Finding the share of Ga replaced by Al that gives ZnGa4CdO8 (F-43m) the wanted band gap

At which share of Ga replaced by Al does the band gap of ZnGa4CdO8 (F-43m) come to 3.08 eV, within 0.06 eV? Calculations with LDA in SIESTA 5.4.2 answer this. Calculations can be run only at the following settings: 0, 25, 50, 75 and 100 %.

At 50 %, the first calculation gives 2.72 eV. The value is below the target. With only one run it is not yet clear which direction raises it, so the next run is at 75 %, which gives 3.04 eV. That is within the accepted range of the target, so the search finishes here.